At which pressure does ScAs (rock salt) reach a lattice parameter a of 5.3432 Å, within 0.0070 Å? PBEsol calculations in the unnamed plane-wave code answer this. Only the settings 0, 2, 4 and 8 GPa are available for runs.

Start at 0 GPa, which gives 5.4106 Å.

Value too high. Since pressure usually shortens the lattice parameters, next: 2 GPa, giving 5.3735 Å.

Drawing a straight line through the last two results gives roughly 3.6 GPa. The closest setting, 4 GPa, yields 5.3392 Å.

The result is close enough to 5.3432 Å, so the search is complete after three runs.